Using GPAW 26.7.0 with r2SCAN, we calculate the electron affinity of 10 films with (11-20) faces that contain arsenic one at a time, until one reaches 3.552 eV within 0.050 eV. Known values of the band gap, taken from earlier calculations, are given for all candidates in the table.

| candidate | crystal structure | film | band gap (eV) |
|---|---|---|---|
| B3AsP2(11-20) | P3m1 | 9.8 Å | 0.69 |
| In2AsP(11-20) | R3m | 8.4 Å | 1.38 |
| Ga2SbAs(11-20) | P3m1 | 4.2 Å | 1.80 |
| Al3SbAs2(11-20) | P3m1 | 10.3 Å | 0.91 |
| AlInAsP(11-20) | P3m1 | 6.2 Å | 1.43 |
| CaBe2As2(11-20) | P-3m1 | 5.8 Å | 1.12 |
| CaAgAs(11-20) | P6_3/mmc | 6.6 Å | 0.34 |
| GaInAs2(11-20) | P3m1 | 8.3 Å | 1.57 |
| CsAsF6(11-20) | R-3 | 11.1 Å | 6.51 |
| AlGaInAs3(11-20) | P3m1 | 4.1 Å | 2.06 |

For films with (11-20) faces that contain arsenic, earlier results mostly pair a larger band gap with a smaller electron affinity. Candidates are picked with this in mind. For CaAgAs(11-20), the first candidate, the result is 4.178 eV. With the result too high, we turn to AlGaInAs3(11-20), which has a larger band gap (2.06 eV). Result: 3.564 eV. Here the search ends, since this is the crystal that was looked for.